The question here is which biaxial strain in the (001) plane gives ZrO2 (I4_1/amd) a maximum zone-centre phonon frequency without LO shift of 569 cm⁻¹, to within 4 cm⁻¹. Calculations with PBEsol, run in VASP 6.6.1, are used to answer it. Calculations are available only at the following settings: -1, 0, +1 and +2 %.

Starting at 0 %, the result is 616 cm⁻¹. The result exceeds the target. With only one run the direction is unclear, so +1 % is tried as a second point and gives 592 cm⁻¹. The last two runs, joined by a straight line, point to roughly +2.0 %. The closest setting that can be used is +2 %, and it yields 568 cm⁻¹. The deviation from the target is now within the tolerance. The search therefore ends after three runs.

The table below lists all runs described above, in the order in which they were carried out.

```
strain (%)  max. phonon at Γ, no LO shift (cm⁻¹)
0                                            616
1                                            592
2                                            568
```